**Locating the biaxial strain in the (010) plane at which Si3Ge4Sn (Amm2) reaches a set mean nearest-neighbour distance**

Using GPAW 26.7.0 with PBE, we vary the biaxial strain in the (010) plane for Si3Ge4Sn (Amm2) until its mean nearest-neighbour distance comes to 2.4431 Å, within 0.0020 Å. The available runs cover -2.4, -1.2, 0, +1.2 and +2.4 % and no other settings.

We start at 0 % and obtain 2.4568 Å. Setting −1.2 % is tried next and gives 2.4444 Å. The choice follows from the last result being too high, since stretching a crystal usually moves its atoms apart. This is within the tolerance, so the search stops here.